Which of these 13 crystals of space group R3m has an effective hole mass of 2.006 mₑ, within 0.050 mₑ? The effective hole mass is calculated with r2SCAN in the unnamed plane-wave code, one candidate at a time.

For each candidate, the minimum direct gap is known from earlier calculations:

| candidate | minimum direct gap (eV) |
|---|---|
| YSc2Al2N5 | 1.7 |
| Zn5Cd2Se7 | 1.3 |
| GaInCdO4 | 1.2 |
| Cd5Se4S | 1.1 |
| Ga3B2P5 | 0.9 |
| Zn5Te2Se3 | 1.0 |
| VGa3O7 | 3.7 |
| Zn2TeSe | 1.0 |
| Ga3In2As2P3 | 0.6 |
| ZnAlPSe | 2.6 |
| Zn5Cd2S7 | 2.0 |
| Zn3CdSe2S2 | 1.8 |
| Zn5Cd2Te7 | 1.4 |

Earlier results for crystals of space group R3m show that those with a larger minimum direct gap mostly have a larger effective hole mass, which helps guide the choice.

The first candidate is Zn5Cd2S7, and its effective hole mass comes out as 0.613 mₑ. Too low. Moving to a larger minimum direct gap, the next choice is VGa3O7 (3.7 eV), which yields 2.025 mₑ. This meets the target: VGa3O7, with 2.025 mₑ, found after two runs.